Among 9 indium-doped crystals that contain selenium, the goal is a change in volume per atom of 2.35 %, within 0.10 %. Candidates are calculated individually with PBEsol using the unnamed code. The table below lists the distance to the site's neighbours of each candidate, as known from earlier calculations.

| candidate | crystal structure | defect | mean distance to neighbours (Å) |
|---|---|---|---|
| Pb5TeSeS3 | R3m | In-doped, cell of 40 atoms | 2.7451 |
| MgH2SeO5 | C2/c | In-doped, cell of 36 atoms | 2.2248 |
| GeSn4Te4Se | Cm | In-doped, cell of 30 atoms | 3.1403 |
| Pb6Te2Se3S | P3m1 | In-doped, cell of 36 atoms | 2.9723 |
| MgCdSeS | P3m1 | In-doped, cell of 36 atoms | 2.6079 |
| Sc2GeTe2Se2 | Imm2 | In-doped, cell of 35 atoms | 2.9063 |
| HgSe | zinc blende | In-doped, cell of 32 atoms | 2.6302 |
| Zn3Cd2Se4S | R3m | In-doped, cell of 40 atoms | 2.5885 |
| ZnAlGaSe4 | I-4 | In-doped, cell of 35 atoms | 2.5878 |

Earlier results show that, for indium-doped crystals that contain selenium, those with a larger distance to the site's neighbours mostly have a smaller change in volume per atom. The choice of candidates follows this.

Starting with In-doped HgSe, the calculated change in volume per atom is 0.84 %. That falls short, so the next candidate is In-doped MgH2SeO5, with a smaller distance to the site's neighbours of 2.2248 Å. Its result is 4.12 %. That is too high, so the next candidate should have a larger distance to the site's neighbours: In-doped ZnAlGaSe4, with 2.5878 Å. It gives 1.03 %. At this point there is nothing left to try. The rule we used, together with the values already in hand, puts the distance to the site's neighbours of the wanted crystal between 2.2248 Å and 2.5878 Å, with 2.35 % as the aim. None of the untried candidates has a value in that range. For reference, In-doped ZnAlGaSe4 came closest at 1.03 %.